### Pressure as a control on the density of HfV (WC type)

Using PET-OMat-S in UPET, we searched for the pressure giving a density of 10.8 g/cm³ for HfV (WC type), to within 0.1 g/cm³. Only the settings 0, 5, 10 and 20 GPa were accessible to the calculations.

A first run at 0 GPa gave 10.4 g/cm³. 5 GPa came next and gave 10.8 g/cm³. It was chosen because the value had been too low and pressure raises the density. That result lay close enough to the target of 10.8 g/cm³, so no further runs were made.